This page records a search among 11 crystals that contain aluminium for an effective electron mass of 0.094 mₑ (tolerance 0.020 mₑ). Each candidate was calculated individually with r2SCAN as implemented in VASP. The geometries were taken from an earlier relaxation performed with PBEsol. The table below gives, for each candidate, the band gap obtained in earlier calculations.

```
candidate,band gap (eV)
LaYAl2O6 (R32),5.171
ScAlBi2O6 (R3m),3.066
Al2GaSb2As (Cm),1.096
ScAl2InN4 (Cm),2.556
Al5In3Sb2As2P4 (Cm),1.016
LuYAl2O6 (P4/mmm),3.506
Al2SbAs (P-4m2),1.074
Al4As3P (R3m),1.728
Al2PbS4 (Cccm),3.095
Al3Ga2In3As6P2 (Pm),1.292
AlGa2SbAs2 (Cm),0.674
```

For crystals that contain aluminium, earlier results indicate that the effective electron mass is mostly larger where the band gap is larger. The choice of candidates follows this tendency.

The first candidate is Al4As3P, whose effective electron mass comes out as 0.320 mₑ.

To lower the result, a candidate with a smaller band gap is needed. Al5In3Sb2As2P4, at 1.016 eV, gives 0.167 mₑ.

The last two results define a straight line. It reaches the target at a band gap of about 0.676 eV. Among those left, AlGa2SbAs2 is closest, at 0.674 eV, and gives 0.086 mₑ.

Since the value is within the tolerance, this crystal is identified as the one sought, and no further candidates need to be examined.